One candidate at a time, the maximum atomic spin moment of 10 crystals that contain gadolinium is calculated with PBE+U in VASP until one comes to 6.93 μB within 0.01 μB. Earlier calculations give the following volume per atom for each candidate.

```
candidate	volume per atom (Å³)
Gd5NiBi3 (P6_3/mcm)	27.9
GdNi3Sn6 (Pmmn)	21.0
SrGdSi4N7 (P6_3mc)	12.3
Gd5Zn3Au9Si4 (P-6)	19.6
RbGd2Ag3Te5 (Cmcm)	31.7
LiGdMo2O8 (P2/c)	12.8
GdFe6Os4Mo2 (Immm)	14.9
GdRe3MoSi2 (Pnnm)	17.0
GdPt3Ge (P4/nmm)	18.9
Gd2Ru3Sn9 (Cmcm)	22.4
```

Earlier results suggest that, within crystals that contain gadolinium, the maximum atomic spin moment is mostly larger where the volume per atom is larger. This informs the next choice. First comes GdRe3MoSi2. Its maximum atomic spin moment is 6.89 μB. Too low, so the search moves to a larger volume per atom and takes Gd5Zn3Au9Si4, with 19.6 Å³. The result is 6.92 μB. The result is close enough to the target, and the search among crystals stops here.